# Finding the biaxial strain in the (0001) plane at which Ga4SeS3 (P3m1) has the minimum direct gap we want

Here is the question. At which biaxial strain in the (0001) plane does the minimum direct gap of Ga4SeS3 (P3m1) reach 1.85 eV, within 0.02 eV? We answer it with HSE06@PBE calculations in GPAW 26.7.0. Before these calculations, the crystal structures had been relaxed. The method for that was PBE+D3(BJ). Nothing between the listed points is computed. The available settings are 0, +0.5, +1 and +1.5 %.

The search begins at +1 %, which gives 1.98 eV.

Too high. With only one point, the direction is unclear. A second run at +0.5 % gives 2.11 eV.

The last two runs define a straight line. That line reaches the target around +1.50 %. So we go to +1.5 %, which gives 1.85 eV.

This meets the target 1.85 eV within the tolerance. No more runs are needed.

The table below lists every run described so far. They appear in the order in which they were done.

| strain (%) | minimum direct gap (eV) |
|---|---|
| 1 | 1.98 |
| 0.5 | 2.11 |
| 1.5 | 1.85 |